# Adjustment of biaxial strain in the (001) plane to a target Fermi velocity in Ti2ZnPd (P4/mmm)

We determine the biaxial strain in the (001) plane for which the Fermi velocity of Ti2ZnPd (P4/mmm) comes to 2.672 ×10⁵ m/s, within 0.010 ×10⁵ m/s, by a sequence of calculations with PBE in GPAW 26.7.0. At settings other than -1, 0, +1 and +2 %, no runs could be done.

The search begins at -1 %, where the result is 2.458 ×10⁵ m/s.

The first run was made at one end of the available range of settings, and its value was too low. Only settings on one side therefore remain, and the next run, at 0 %, gives 2.521 ×10⁵ m/s.

Drawing a straight line through the two most recent results gives an estimate of about +2.4 %. At the nearest available setting, +2 %, the value is 2.665 ×10⁵ m/s.

Since this value satisfies the tolerance, the search terminates after three runs.

All runs of this section are collected in the following table in chronological order.

```
strain (%)  mean Fermi velocity (×10⁵ m/s)
-1                                   2.458
0                                    2.521
2                                    2.665
```